The task is to find the biaxial strain in the (010) plane at which the band gap of In2SiGeO7 (Cm) reaches 2.57 eV, within 0.01 eV, using PW91 calculations in SIESTA. Before these calculations, all structures were relaxed with PBEsol. Only the settings -2, -1, 0, +1 and +2 % were available for the runs.

The search begins at 0 %, with a result of 2.46 eV.

Since the value is below the target and a single run gives no direction, a second run follows at +1 %, giving 2.38 eV.

Drawing a straight line through the last two results puts the target at about -1.4 %. Of the available settings, -1 % is nearest, and it gives 2.53 eV.

A straight line through the last two runs reaches the target at about -1.5 %. The nearest available setting is -2 %, which gives 2.57 eV.

That result lies close enough to 2.57 eV, so no further run is needed.